Suppose we want a crystal with a maximum atomic spin moment of 2.018 μB, give or take 0.100 μB, among 14 films that contain palladium. We calculate the maximum atomic spin moment of the candidates one by one with PBE, using VASP 6.6.1.

Before starting, it helps to look at the density of states near the Fermi level of the candidates, which earlier calculations have already provided.

```
candidate        crystal structure                     film  DOS within 0.2 eV of the Fermi level (states/eV per atom)
NiPdPt2(110)                  Pmmm                    6.7 Å                                                      1.769
NiPd5(10-10)                 P-3m1                    4.8 Å                                                      1.822
MnCoNiPd(110)                 Pmm2                    8.6 Å                                                      0.951
Fe2PdPt(110)                  Pmmm                    6.6 Å                                                      0.883
Ni2PdPt(110)                  Pmmm                    4.3 Å                                                      1.804
Ni4Pd(10-11)                  R-3m                    8.9 Å                                                      1.639
FeCo2Ni2Pd(001)                  –  12 Å, Pd at the surface                                                      1.052
FePd3(110)                    Pmmm                    4.5 Å                                                      0.893
Ni2Pd(111)                       –  12 Å, Pd at the surface                                                      1.487
Fe5Ni9Pd6(111)                   –  10 Å, Pd at the surface                                                      0.815
Co2Pd(11-20)             CdI2 type                    3.9 Å                                                      1.208
MnCo2Pd(110)                  P4mm                    5.8 Å                                                      0.992
CoNi2Pd(010)                  C2/m                    6.5 Å                                                      1.377
Ni5Pd(100)                    C2/m                    6.2 Å                                                      1.940
```

Among films that contain palladium, earlier results show that the maximum atomic spin moment is mostly smaller when the density of states near the Fermi level is higher. This guided which candidate we tried.

1. We start with NiPd5(10-10). Its maximum atomic spin moment is 0.923 μB.
2. That lies below the target, so we move to Ni2Pd(111), which has a lower density of states near the Fermi level of 1.487 states/eV per atom. The calculation gives 0.726 μB.
3. Against the rule of thumb, Ni2Pd(111) takes us further from the target. The density of states near the Fermi level is clearly not the whole story, but the search goes on. Since we are below the target, we look for a lower density of states near the Fermi level. For FeCo2Ni2Pd(001) it is 1.052 states/eV per atom, and the result is 2.721 μB.
4. A straight line through the last two results puts the target at a density of states near the Fermi level of about 1.205 states/eV per atom. Of the candidates left, Co2Pd(11-20) comes nearest, with 1.208 states/eV per atom, and it gives 1.974 μB.

This crystal fulfils the target of 2.018 μB. It is the one we were looking for, found after four runs.